We want to find the share of S replaced by Te that brings the lattice parameter c of SiS2 (Ibam) to 5.880 Å, give or take 0.050 Å, using r2SCAN+D4 in VASP. Runs can be done at 0, 25, 50, 75 and 100 %, but not at any setting in between or beyond.

We start at 25 % and get 5.704 Å. The value is below the target, but one run alone cannot tell us which way to move. A second run at 75 % gives 6.173 Å. A straight line through the last two runs reaches the target at about 44 %. The nearest available setting is 50 %, which gives 5.894 Å. This lies within the tolerance, and we stop here after three runs.